Search among films with (100) faces that contain tin for a target surface energy

The surface energy of 15 films with (100) faces that contain tin is calculated one candidate at a time, with PBEsol in VASP, until one reaches 0.752 J/m² within 0.050 J/m². Earlier calculations provide the mean nearest-neighbour distance listed below for each candidate.

```
candidate        crystal structure    film  mean nearest-neighbour distance (Å)
NiAg2Sn(100)                P4/nmm   4.2 Å                                 2.61
SnPb2Te2Se(100)               Imm2   8.9 Å                                 2.89
Cu2AgSn2(100)                 C2/m  11.6 Å                                 2.68
Mg2SiSnN4(100)                 I-4   9.4 Å                                 1.87
SnSiO4(100)                P-42_1m   6.7 Å                                 1.79
Sn4PbTe4Se(100)             I4/mmm   4.4 Å                                 2.91
PdSn(100)                     Pnma   6.1 Å                                 2.64
Sn2SeS(100)                 Pmn2_1   6.2 Å                                 2.56
Si4SnC(100)                   Imm2   7.1 Å                                 2.15
CuAu3Sn4(100)                 C2/m  10.8 Å                                 2.64
CuSnO2(100)                   I4mm   7.7 Å                                 2.00
CuAg2Sn(100)                Pmn2_1   6.9 Å                                 2.78
InAu2Sn(100)                Pmn2_1   6.1 Å                                 2.75
CuAgAu2Sn2(100)               Immm   7.9 Å                                 2.67
Mg2SnO4(100)                  Pbam   7.8 Å                                 2.00
```

For films with (100) faces that contain tin, earlier results link a larger mean nearest-neighbour distance to a lower surface energy in most cases. The choice follows this rule. NiAg2Sn(100) is calculated first and gives 1.113 J/m². Too high. Next is a crystal with a larger mean nearest-neighbour distance: SnPb2Te2Se(100), at 2.89 Å. It gives 0.318 J/m². The last two results, joined by a straight line, suggest a mean nearest-neighbour distance of about 2.74 Å. The nearest candidate still available is InAu2Sn(100) at 2.75 Å. It gives 0.773 J/m². That is close enough to the target, and this crystal is the one looked for.